The goal is a band gap of 4.381 eV, within 0.100 eV, among 10 crystals that contain germanium. We calculate candidates one by one with HSE06 in VASP. For each candidate, we already know the formation energy from previous calculations. The table collects these values.

| candidate | structure | formation energy (eV/atom) |
|---|---|---|
| MgGeP2 | I-42d | −0.376 |
| Ba6GeO8 | Fm-3m | −2.389 |
| RuGe | CsCl type | −0.411 |
| MgCdGe | half-Heusler | −0.118 |
| Sr6GeO8 | Fm-3m | −2.580 |
| Be2GeSnP4 | I-4 | −0.302 |
| SiGeSn2O8 | I-4m2 | −1.881 |
| Ca6GeO8 | Fm-3m | −2.803 |
| Be2SiGeAs4 | I-4 | −0.291 |
| MgAg2GeTe4 | I-42m | −0.369 |

Earlier results for crystals that contain germanium show that those with a higher formation energy mostly have a smaller band gap. We use this to guide the choice. We start with Be2SiGeAs4, which gives 1.279 eV. The value falls short, and Sr6GeO8 (formation energy −2.580 eV/atom, which is lower) comes next, giving 3.159 eV. Too low, so we pick Ca6GeO8, with a lower formation energy of −2.803 eV/atom, and get 4.343 eV. That makes this crystal the one we want, and we stop here.